Band gap of ZrHfO4 (P-4m2) as a function of strain along [001] under uniaxial stress

Which strain along [001] under uniaxial stress brings the band gap of ZrHfO4 (P-4m2) to 4.29 eV? We accept results within 0.01 eV. Each run is done with FLEUR at the WC level. All calculations start from structures relaxed with PBE. The list of possible settings is fixed: 0, +1, +2 and +3 %. Runs at other settings are not possible.

Run 1 is at +1 % and gives 4.24 eV.
Too low so far. We do not yet know which way to move, so we test +2 %. This gives 4.27 eV.
From a linear estimate, the target lies at about +2.7 %. We pick +3 %, the nearest available setting, and get 4.29 eV.
That is close enough to 4.29 eV. We stop after three runs.

The table below lists every run described above, in the order it was made.

| strain (%) | band gap (eV) |
|---|---|
| 1 | 4.24 |
| 2 | 4.27 |
| 3 | 4.29 |